At which share of Cl replaced by Br does the mean nearest-neighbour distance of NaCl (rock salt) come to 2.8744 Å, within 0.0070 Å? Calculations with PBEsol+D3(BJ) in SIESTA 5.4.2 answer this. At present, the runs are limited to 0, 25, 50, 75 and 100 %.

A first calculation at 100 % yields 2.9063 Å.

With the first run at an extreme setting and a result above the target, there is no room to go further out. The search continues with 75 % and obtains 2.8747 Å.

This is within the tolerance, so the search ends here.